Pressure as a means to set the minimum direct gap of GaInAs2 (P-4m2)

This section finds the pressure at which GaInAs2 (P-4m2) has a minimum direct gap of 1.13 eV, within 0.03 eV. The runs use HSE06 in VASP. The structures used here come from an earlier relaxation with PBEsol. Runs are available only at 0, 1.5, 3, 4.5 and 6 GPa.

The search starts at 0 GPa. This gives 0.71 eV. Too low a result at the end of the range leaves only one direction open. The first run gave such a result. The next run therefore uses 3 GPa. It yields 1.01 eV. A linear estimate from the last two runs puts the target near 4.2 GPa. The closest available setting is 4.5 GPa, which gives 1.14 eV. The result is close enough to the target. The search took three runs.